This search looked for a crystal among 9 crystals of space group Pnma with a band gap on the k-point mesh of 1.3 eV, within 0.1 eV. The band gap on the k-point mesh was computed one candidate at a time, with PBE+U in VASP 6.6.1. A gap below 0.1 eV counts as zero. The mean atomic mass of each candidate was already known and is listed in the following table.

| candidate | mean atomic mass (u) |
|---|---|
| BaEuSi4 | 66.9 |
| MnAlGeO4 | 31.2 |
| EuZrS3 | 67.9 |
| GdZnPt | 139.2 |
| GdTmMnB2 | 80.5 |
| LiFeCuO2 | 31.7 |
| SrVInO4 | 45.3 |
| LiFeSiO4 | 22.1 |
| SmNiO3 | 51.4 |

Earlier results for crystals of space group Pnma showed that those with a higher mean atomic mass mostly had a smaller band gap on the k-point mesh, and this was used to guide the choice of candidates.

First, SmNiO3 was calculated, giving a band gap on the k-point mesh of 0.0 eV.

Since the result was below the target, I moved to a lower mean atomic mass and took LiFeSiO4 (22.1 u). This gave 2.8 eV.

From a straight line through the last two results, the target corresponded to a mean atomic mass of about 37.8 u. Among the candidates left, LiFeCuO2 was nearest at 31.7 u. Its result was 1.3 eV.

This crystal was therefore the one sought, found after three runs.